Among 12 crystals of space group P3m1, I looked for a maximum zone-centre phonon frequency without LO shift of 184 cm⁻¹ to within 20 cm⁻¹, calculating one candidate at a time with PBEsol in CP2K.

I started from earlier calculations, which provide the mean nearest-neighbour distance of every candidate, as listed below.

| candidate | mean nearest-neighbour distance (Å) |
|---|---|
| LaLuO3 | 2.271 |
| SiSn3 | 2.702 |
| Al3P2N | 2.142 |
| SiGe5 | 2.455 |
| MoSiC2 | 1.929 |
| GaCuSeO | 2.133 |
| SiGe3 | 2.443 |
| NbSiC2 | 1.956 |
| ZrSiC2 | 1.954 |
| Cd3TeSeS | 2.632 |
| SiPb3 | 2.806 |
| CdPbSe2 | 2.729 |

To pick the next candidate, I leaned on a pattern seen in earlier results for crystals of space group P3m1: where the mean nearest-neighbour distance is larger, the maximum zone-centre phonon frequency without LO shift is mostly lower.

1. The search opens with Cd3TeSeS, whose maximum zone-centre phonon frequency without LO shift turns out to be 266 cm⁻¹.
2. The result is above the target, so I picked CdPbSe2, whose mean nearest-neighbour distance is larger at 2.729 Å. It gives 180 cm⁻¹.

That value is what I was looking for, so the search ends with this crystal.